Among 10 crystals of space group I-4m2, we seek one whose density is 8.09 g/cm³ within 0.10 g/cm³, calculating candidates one by one with Stillinger-Weber in LAMMPS 22 Jul 2025. The table below gives the mean atomic mass of each candidate, which is known in advance.

```
candidate   mean atomic mass (u)
Cd3SeS2                     80.1
Hg5TeSe2S2                 135.3
ZnCd4Se5                    91.0
Cd5Te4Se                   115.1
Cd2HgSeS2                   94.8
Hg5Te4Se                   159.2
Cd5Te3Se2                  110.3
Zn2CdS3                     56.6
ZnHg2S3                     93.8
Zn5Te4Se                    91.6
```

In earlier results for crystals of space group I-4m2, the mean atomic masses and densities have mostly risen together, a higher mean atomic mass usually meaning a higher density. The selection follows this pattern. The calculation for ZnHg2S3, the first candidate, yields 6.71 g/cm³. As the result falls short of the target, the next candidate should have a higher mean atomic mass. Hg5TeSe2S2, with 135.3 u, yields 8.06 g/cm³. This is the crystal that was looked for, and no further candidates need be examined.